### A search of films that contain sulfur for a specified electron affinity

The task was to identify which of 8 films that contain sulfur has an electron affinity of 2.036 eV within 0.040 eV. The electron affinity was computed successively for individual candidates with HSEsol in VASP 6.6.1. Prior to these calculations, the geometries were relaxed with LDA. As a starting point, the table below lists the band gap of each candidate as obtained in earlier calculations.

```
candidate,crystal structure,film,band gap (eV)
Fe3Te2S4(001),–,"8 Å, Te at the surface",1.344
NaNbSeS(11-20),P-6m2,8.5 Å,0.467
SnS2(110),I-42d,5.7 Å,2.752
MgSnSeS(11-20),R3m,5.9 Å,2.262
Fe3Se2S4(001),–,"8 Å, Se at the surface",1.865
FeS2(001),–,"8 Å, S at the surface",2.237
CdHgSeS(11-20),R3m,4.2 Å,2.455
SrS(001),rock salt,17.7 Å,3.212
```

For films that contain sulfur, earlier results indicate that the electron affinity is mostly smaller where the band gap is larger. The search made use of this relation.

1. The search started with FeS2(001), whose electron affinity comes out as 3.805 eV.
2. To lower the result, we selected a crystal with a larger band gap: SrS(001), at 3.212 eV. Its calculation yields 2.015 eV.

The result lies within the tolerance, and this crystal is therefore the one sought.